Finding the pressure that gives Cd4SiSnO8 (P2/m) the wanted density

What we want is the pressure at which Cd4SiSnO8 (P2/m) has a density of 7.26 g/cm³, give or take 0.01 g/cm³. To find it, we run MACE-MPA-0 calculations in MACE 0.3.16. Here the choice is fixed in advance: a run is possible at 0, 1.5, 3, 4.5 and 6 GPa and at no other setting.

First we try 0 GPa, which gives 6.98 g/cm³.

Here is the reasoning. The value is too low, and pressure raises the density. Following that, we pick 1.5 GPa and get 7.06 g/cm³.

Still short of the target after that step, so the next run goes further, to 4.5 GPa. It gives 7.20 g/cm³.

Drawing a straight line through these two points, the target falls at roughly 5.8 GPa. We go to 6 GPa, the closest setting we can use, and get 7.26 g/cm³.

Close enough to 7.26 g/cm³, and the search ends after four runs.